For GeSn2Pb (P3m1), the strain along [0001] under uniaxial stress giving a density of 6.60 g/cm³, with a tolerance of 0.01 g/cm³, was searched for. The calculations were carried out at the PBEsol level using GPAW. No runs can be carried out except at -3, -2, -1 and 0 %.

The starting point was 0 %, for which 6.54 g/cm³ was found.

So far the result is too low. It is known that stretching a crystal usually lowers its density. Accordingly, −1 % is chosen as the next setting, and 6.57 g/cm³ is obtained.

Drawing a straight line through the last two points yields about −2.0 % for the target. The next run was therefore performed at −2 %, giving 6.60 g/cm³.

The tolerance is met, and the search is concluded with three runs in total.